The question for La2CoSnO6 (P4/mmm) is which pressure gives a lattice parameter c of 7.794 Å within 0.007 Å. Runs with PBEsol in VASP settle it. Only the settings 0, 3, 6 and 9 GPa can be computed, and the search is restricted to them.

We start at 0 GPa and obtain 7.936 Å. The current result is too high, and pressure usually shortens the lattice parameters. The search accordingly continues with 6 GPa and obtains 7.837 Å.

A straight line through the last two runs reaches the target at about 8.6 GPa. The nearest available setting is 9 GPa, which gives 7.794 Å. This is within the tolerance, so the search stops here.